The question is which of 10 crystals of four elements reaches an effective electron mass of 0.183 mₑ, within 0.030 mₑ. I compute the candidates one by one with r2SCAN+rVV10 in VASP. Before these calculations, the structures were relaxed with r2SCAN. From earlier calculations, I already have the minimum direct gap for every candidate:

```
candidate    structure  minimum direct gap (eV)
Ga2In2Te3Se       Fmm2                    0.691
K4ZnHgCl8           Pm                    3.506
TaSn2BiO6          R-3                    2.450
Ba2ScNbO6       P4/mmm                    1.008
Rb2LiLuCl6        R-3m                    5.819
MgPb2SeS2       I4/mmm                    1.543
NaHf2BiO6           R3                    3.729
MgZnSeS           P3m1                    2.327
Ba2ZrTiO6       P4/mmm                    2.748
ZrSiSn2O6         Amm2                    2.329
```

In earlier results for crystals of four elements, the effective electron mass mostly rises with the minimum direct gap, so a larger minimum direct gap points to a larger effective electron mass. I picked candidates on that basis. My first calculation is for K4ZnHgCl8 and gives 0.852 mₑ. Since the value is above the target, I choose Ga2In2Te3Se, whose minimum direct gap is smaller at 0.691 eV. Its result is 0.197 mₑ. This crystal meets the target of 0.183 mₑ, which ends the search.